## Crystals of space group Cm that contain nitrogen: looking for a chosen band gap

This search covers 8 crystals of space group Cm that contain nitrogen. The goal is a band gap of 1.4 eV within 0.1 eV, and we calculate candidates one at a time using TPSS in VASP. The crystal structures used here had been relaxed beforehand with PBE.

We already have the mean atomic mass for all candidates, as listed below.

```
candidate	mean atomic mass (u)
Zr4HfTaNbN7	65.38
Y2Al3GaN6	34.38
Ta3WC2N2	97.34
Zr3HfC2N2	63.02
Al3GaIn2N6	38.70
AlGaIn2N4	47.80
AlGa5N6	38.30
Al4GaInN6	31.38
```

For crystals of space group Cm that contain nitrogen, earlier calculations suggest that the mean atomic mass and the band gap tend to move in opposite directions: a higher mean atomic mass mostly means a smaller band gap. That guides which candidate to try. Our first calculation is for Zr3HfC2N2 and gives 0.0 eV. Below the target. Al4GaInN6 has a lower mean atomic mass, 31.38 u, and gives 2.2 eV. From a straight line through the last two results, the target lies at a mean atomic mass of about 42.89 u. The best match left is Al3GaIn2N6, with 38.70 u, and it gives 1.4 eV. That matches the target of 1.4 eV, and the search ends after three runs.